### Screening crystals of four elements for a crystal with a given effective electron mass

The question here is which of 10 crystals of four elements has an effective electron mass of 0.461 mₑ, within 0.020 mₑ. The effective electron mass is calculated with PBEsol in GPAW with local orbitals, one candidate at a time. The crystal structures had been relaxed beforehand with r2SCAN.

Earlier calculations provide the minimum direct gap of each candidate, and we list these values here.

```json
[
  {"candidate": "ZnCd2Te2Se", "structure": "Imm2", "minimum direct gap (eV)": 0.496},
  {"candidate": "Hf2SiSnO8", "structure": "Imm2", "minimum direct gap (eV)": 2.358},
  {"candidate": "Si2SnCO8", "structure": "C2", "minimum direct gap (eV)": 2.962},
  {"candidate": "Hf2Pt2SeS7", "structure": "Cm", "minimum direct gap (eV)": 0.832},
  {"candidate": "TiAlAgTe4", "structure": "I-4", "minimum direct gap (eV)": 0.941},
  {"candidate": "HfTiGe2O8", "structure": "C2/m", "minimum direct gap (eV)": 1.251},
  {"candidate": "Zn2Cd2Se3S", "structure": "Pm", "minimum direct gap (eV)": 0.814},
  {"candidate": "MgZnHgS3", "structure": "P3m1", "minimum direct gap (eV)": 0.753},
  {"candidate": "Ca2TaBiO6", "structure": "C2/m", "minimum direct gap (eV)": 2.367},
  {"candidate": "SnPb2Te2Se", "structure": "P-3m1", "minimum direct gap (eV)": 0.379}
]
```

In earlier results for crystals of four elements, the minimum direct gap and the effective electron mass mostly rise together, those with a larger minimum direct gap having a larger effective electron mass. We follow this trend in choosing. We begin with ZnCd2Te2Se, which gives 0.056 mₑ. That falls short, so a crystal with a larger minimum direct gap is next. For Hf2SiSnO8, with a minimum direct gap of 2.358 eV, we find 0.375 mₑ. A straight line through the last two results puts the target at a minimum direct gap of about 2.860 eV. Of the remaining candidates, Si2SnCO8 comes nearest with 2.962 eV, and it gives 0.644 mₑ. The last two results, taken along a straight line, point to a minimum direct gap of about 2.551 eV. Among those left, Ca2TaBiO6 with 2.367 eV is nearest, and it gives 0.455 mₑ. It matches the target of 0.461 mₑ, and the search stops with this crystal.